The question is at which strain along [1-100] under uniaxial stress the band gap of W4Te3Se5 (P3m1) reaches 0.268 eV, within 0.003 eV. Calculations with PBE+D3(BJ) in VASP 6.6.1 provide the answer. Only the settings -2.25, -1.5, -0.75 and 0 % can be examined, as the runs are restricted to these values.

A first run at 0 % produces 0.177 eV. With the first run placed at one end of the range of settings and its result too low, the remaining candidates all lay on one side, and the following run, at −1.5 %, gave 0.268 eV. That result falls within the tolerance, which brought the search to an end.